We ask at which share of Te replaced by S the band gap of WMoTe4 (single layer) reaches 1.698 eV, within 0.030 eV, and answer with PBE calculations in Quantum ESPRESSO 7.5. Runs are available at 0, 25, 50, 75 and 100 % and at no other setting.

We start at 25 % and obtain 1.154 eV. The first value falls below the target, and a single run leaves the direction open. A run at 0 % gives 1.040 eV. This step goes in the wrong direction. We switch to 50 %, on the opposite side, and obtain 1.231 eV. The value moves toward the target without reaching it, so the next run goes further, to 75 %, and yields 1.513 eV. The last two runs define a straight line that hits the target at about 91 %. We calculate at the nearest available setting, 100 %, which gives 1.715 eV. With this the search reaches 1.698 eV within the tolerance and stops.